# TaN (I4_1md): the biaxial strain in the (110) plane that gives a chosen volume per atom

This section asks which biaxial strain in the (110) plane gives TaN (I4_1md) a volume per atom of 10.692 Å³, within 0.010 Å³, and answers it with r2SCAN calculations in the unnamed plane-wave code. Calculations can be done at -1.5, -1, -0.5 and 0 % and at no other setting.

A first calculation at -1 % yields 10.614 Å³. It is known that stretching a crystal usually gives it more volume. With the current value too low, the search continues at 0 %, which yields 10.774 Å³. By a linear estimate from the last two runs, the target lies at about -0.51 %. The next run is at -0.5 %, the nearest available setting, and gives 10.694 Å³. The result lies close enough to 10.692 Å³, so the search stops after three runs.